I want to find, among 8 crystals of two elements, one with an elastic constant C11 of 116 GPa, within 9 GPa. I compute the candidates one after another with PBEsol+D3 in GPAW. For each candidate the volume per atom is available from earlier calculations and is listed here.

| candidate | volume per atom (Å³) |
|---|---|
| SiC (zinc blende) | 10.32 |
| ZnO (zinc blende) | 11.66 |
| GaP (zinc blende) | 20.31 |
| SnC (zinc blende) | 15.71 |
| BeSe (zinc blende) | 16.65 |
| BaS (rock salt) | 31.44 |
| GaAs (zinc blende) | 22.64 |
| GeC (zinc blende) | 11.92 |

In earlier results for crystals of two elements, the ones with a larger volume per atom have mostly shown a lower elastic constant C11. This guides which candidate I try next. Run 1: GeC, with an elastic constant C11 of 336 GPa. Since the result exceeds the target, I choose GaAs, with a larger volume per atom of 22.64 Å³. It yields 112 GPa. This crystal is the one I was looking for, so the search ends here.